# Tuning the volume per atom of VO2 (Pnma) by biaxial strain in the (001) plane

For VO2 (Pnma), the biaxial strain in the (001) plane is varied until the volume per atom is within 0.020 Å³ of 11.090 Å³. The runs use PBE in Quantum ESPRESSO. No runs can be made at settings other than 0, +1.5, +3 and +4.5 %.

The initial run is at 0 %. It gives 10.970 Å³. The next run uses +3 % and gives 11.192 Å³. It was chosen because the value so far is too low and stretching a crystal usually gives it more volume. A straight line through the last two runs reaches the target at about +1.6 %. The nearest available setting is +1.5 %, which gives 11.077 Å³. With this result the target of 11.090 Å³ is met within the tolerance, after three runs in total.